Which biaxial strain in the (001) plane gives K2SnCl6 (Fm-3m) a mean nearest-neighbour distance of 2.6751 Å, to within 0.0010 Å? Calculations with r2SCAN in VASP are used to find out. Consider only -2, -1, 0, +1 and +2 %, since runs at any other setting are not possible here.

The first run, at +2 %, gives 2.6849 Å. The current result is too high. It is known that stretching a crystal usually moves its atoms apart. The search therefore moves to +1 %, which gives 2.6845 Å. The change was in the right direction but insufficient. Continuing to 0 % gives 2.6841 Å. Right direction, too small a step. At -2 % the calculation gives 2.6652 Å. A straight line through the last two runs reaches the target at about -1.0 %. The nearest available setting is -1 %, which gives 2.6747 Å. The tolerance is satisfied, and the search is complete.